The question for Al4Ga2AsP5 (Cm) is which biaxial strain in the (001) plane puts its band gap at 1.66 eV, allowing 0.01 eV either way. We find out with r2SCAN calculations in VASP 6.6.1. Calculations were possible only at 0, +1, +2 and +3 %.

At 0 %, the first calculation gives 1.78 eV. With the first run at an extreme setting and its value too high, every remaining setting lies on one side of it. Of these, we take +2 % next, and it gives 1.66 eV. Since the result now agrees with the target within the tolerance, no further runs are needed.